### Tuning the volume per atom of AgPN2 (I-42d) through the pressure

The task was to set the pressure so that AgPN2 (I-42d) had a volume per atom of 10.346 Å³, within 0.040 Å³. Calculations with PET-OMAD-S in UPET answered it. The available settings were 0, 4, 8, 12 and 16 GPa. No others could be used.

A first run at 0 GPa came out at 10.914 Å³. Pressure lowers the volume per atom. The value so far was too high, so this fixed the side to search. We ran 4 GPa and obtained 10.700 Å³.

From the last two runs, a straight line gave about 10.6 GPa. We took 12 GPa, the closest available. It gave 10.332 Å³. That fell within the tolerance. No further run was needed.